For SrSe (rock salt), the pressure was sought at which the calculated band gap equals 1.855 eV within 0.020 eV. All runs used PBEsol in Quantum ESPRESSO. At 0, 2, 4 and 8 GPa, and at no other setting, runs could be performed.

The first run, at 0 GPa, gives 2.038 eV. Here the opening run sat at a limit of the range and came out too high. The search therefore turns to the remaining side, where 4 GPa gives 1.846 eV. Since this is within the tolerance, no further runs are needed, and the search is complete after two runs.